### Pressure as a means of setting the density of GeSiC2 (P-6m2)

The aim is to find, by calculation with rev-vdW-DF2 in Quantum ESPRESSO, the pressure for which the density of GeSiC2 (P-6m2) equals 3.888 g/cm³ within 0.030 g/cm³. Calculations are available at 0, 2, 4, 6 and 8 GPa and at no other settings.

Starting at 0 GPa gives a value of 3.439 g/cm³.

So far the result is too low. It is known that pressure raises the density, and this points the search toward 4 GPa. The value there is 3.811 g/cm³.

The last step went in the right direction but not far enough, so the next run goes further, to 6 GPa. It gives 3.939 g/cm³.

Both 4 GPa and 6 GPa, adjacent in the list of settings, give results on opposite sides of the target of 3.888 g/cm³, and neither is close enough. The nearer is 6 GPa, with 3.939 g/cm³. Interpolating linearly between them gives about 5.2 GPa.

Gathered here, in the order of their execution, are all the runs described in this section.

```
pressure (GPa)  density (g/cm³)
0                         3.439
4                         3.811
6                         3.939
```